Finding the biaxial strain in its plane at which GaIn3S4 (single layer) has the desired band gap

The aim is to find the biaxial strain in its plane at which the band gap of GaIn3S4 (single layer) comes to 2.33 eV, within 0.01 eV. Calculations with r2SCAN in VASP are used for this. Structural relaxation had been carried out earlier with PBEsol, not with the method of these calculations. Only the settings -1, -0.5, 0, +0.5 and +1 % are available for runs.

A first run is made at 0 %. It gives 2.41 eV. The result exceeds the target. To find which way to go, a further run is made at -0.5 %, which gives 2.48 eV. Drawing a straight line through the last two results places the target at about +0.57 %. The run is made at +0.5 %, the nearest setting, and gives 2.34 eV. This agrees with the target of 2.33 eV within the tolerance. The search stops.